Among 8 crystals of space group P3m1 that contain silver, which one reaches an elastic constant C13 of 73 GPa, within 2 GPa? Calculations with r2SCAN in the unnamed code go through them one at a time. Here is the formation energy for each candidate, taken from earlier calculations.

| candidate | formation energy (eV/atom) |
|---|---|
| Al2CuAg | 0.002 |
| Ag2RhIr | 0.167 |
| AgRh2Ru | 0.216 |
| AlCuAgIr | −0.138 |
| CuAgRhIr | 0.162 |
| CuAgRu | 0.353 |
| AgPdSnSb | −0.214 |
| AlCuAg | −0.003 |

In earlier results for crystals of space group P3m1 that contain silver, a higher elastic constant C13 mostly came with a higher formation energy, so the formation energy serves as a guide.

Candidate one is Ag2RhIr, and it gives 105 GPa. That is too high, so a crystal with a lower formation energy is next: AlCuAg, whose formation energy is −0.003 eV/atom. It gives 73 GPa. That matches 73 GPa closely enough, so this crystal is the one.